Here the question is which of 13 crystals of space group Cm has a band gap of 1.3 eV, within 0.1 eV. To answer it, I calculate the band gap with r2SCAN+D3(BJ) in the unnamed plane-wave code, one crystal at a time. For the structures themselves I relied on a prior relaxation with PBE.

I do not need to calculate the mean atomic mass. It is known for all candidates and listed here.

```
candidate   mean atomic mass (u)
GaIn2Sb3                   110.8
Ga4SbAs2P                   72.7
Ga3InSb4                   101.4
Na4SiGeO6                   24.1
Sc2Ga2InN5                  41.4
Ga3InP4                     56.0
Zn2Cd3S5                    62.8
GaIn2N3                     56.9
Ga3InN4                     47.5
Sn4Se5S3                    80.5
Sc2AlInN4                   36.0
GaIn5N6                     60.7
AlIn5N6                     57.1
```

Earlier results on crystals of space group Cm link a higher mean atomic mass to a smaller band gap in most cases, and I rely on that when picking candidates. For GaIn2Sb3, the first crystal I calculate, the result is 0.0 eV. Since the value is too low, I choose a crystal with a lower mean atomic mass, namely Sn4Se5S3 at 80.5 u. Its result is 0.7 eV. Fitting a straight line through the two latest results, I estimate a mean atomic mass of about 54.5 u. No remaining crystal is closer than Ga3InP4, with 56.0 u, which gives 1.3 eV. This is the crystal I was looking for, so the search ends here.